The task for ZnS (wurtzite) is to find the strain along [11-20] under uniaxial stress that brings its phonon-limited hole mobility at 300 K along the stress to 90.3 cm²/(V s), within 3.0 cm²/(V s), using r2SCAN calculations in VASP. The mobility also draws on other calculations: HSE06 bands from VASP, and GGA electron–phonon couplings from Quantum ESPRESSO. Available settings for the runs: -1.2, 0, +1.2 and +2.4 %, and no others.

The search starts at 0 %, which gives 41.4 cm²/(V s). This falls short of the target, but a single result does not fix the direction, so the second calculation is placed at +2.4 %. It comes out at 30.9 cm²/(V s). That step went the wrong way, so the next run is on the other side, at −1.2 %. It gives 91.6 cm²/(V s). Close enough to 90.3 cm²/(V s). Done after three runs.

All runs described above are listed below in the order they were made.

| strain (%) | phonon-limited hole mobility at 300 K along the stress (cm²/(V s)) |
|---|---|
| 0 | 41.4 |
| 2.4 | 30.9 |
| −1.2 | 91.6 |